## Locating a target value of band gap among crystals that contain cadmium

The aim of this search is to identify, among 14 crystals that contain cadmium, one whose band gap equals 1.410 eV to within 0.100 eV. Each candidate was calculated individually with VASP 6.6.1 at the HSEsol level. All calculations used structures that had been relaxed beforehand with PBEsol.

The following table gives the known mean atomic mass for every candidate.

| candidate | mean atomic mass (u) |
|---|---|
| In2CdTe4 (I-4) | 121.8 |
| CaCdAsCl (P-6m2) | 65.7 |
| Mg2ZnCdSeS3 (Amm2) | 50.2 |
| ZnCdO2 (P3m1) | 52.4 |
| Cd3SO2 (P-3m1) | 66.9 |
| Cd3SeS2 (I-4m2) | 80.1 |
| Mg2Cd2SiSnO8 (Imm2) | 39.2 |
| CdHgTeSe (R3m) | 129.9 |
| Mg2Zn3CdS6 (P31m) | 45.8 |
| MgZn6CdO8 (Cm) | 41.1 |
| Cd3TeSe2 (P-3m1) | 103.8 |
| Li4Cd2GeSnS8 (Pm) | 43.8 |
| Cd2SeS (P-4m2) | 84.0 |
| MgCd5Se3S3 (Pm) | 76.6 |

Among crystals that contain cadmium, a higher mean atomic mass has in earlier results mostly gone with a smaller band gap. The selection of candidates was guided accordingly.

Starting with Cd3SO2, the calculated band gap is 0.000 eV. As the result falls short of the target, we turned to Mg2Cd2SiSnO8, whose mean atomic mass is lower (39.2 u). The calculated value is 2.931 eV. The last two results, connected by a straight line, point to a mean atomic mass of around 53.6 u. Of those remaining, ZnCdO2 lies nearest at 52.4 u and yields 1.365 eV. This is the crystal sought, identified after three runs.